At which share of Se replaced by S does the lattice parameter a of Pb2TeSe (P4/mmm) reach 4.4885 Å, within 0.0030 Å? Calculations with r2SCAN in the unnamed code answer this. Calculations are available only at the following settings: 0, 25, 50, 75 and 100 %.

We start at 100 % and obtain 4.4468 Å.

Starting at an extreme setting gave a value below the target. The remaining candidates therefore all lie on one side, and 75 % is tried next. The result is 4.4609 Å.

The last two runs, joined by a straight line, point to about 26 %. The run at 25 %, the nearest setting, gives 4.4897 Å.

This lies within the tolerance of the target, so the search ends after three runs.